For GaAlN2 (P3m1) I wanted the biaxial strain in the (0001) plane at which the density reaches 4.63 g/cm³, within 0.02 g/cm³. I searched for it with PBEsol calculations in the unnamed code. The available settings are -3, -1.5, 0, +1.5 and +3 %. No runs are possible between or beyond these values.

I started at 0 %, which gave 4.74 g/cm³. The current value is too high. Stretching a crystal usually lowers its density, so I chose +3 % as the next setting. It gave 4.54 g/cm³. A straight line through the last two runs reaches the target at about +1.7 %. The nearest setting available is +1.5 %, and it gave 4.64 g/cm³. Since this lies within the tolerance, no further runs were needed. The search took three runs in total.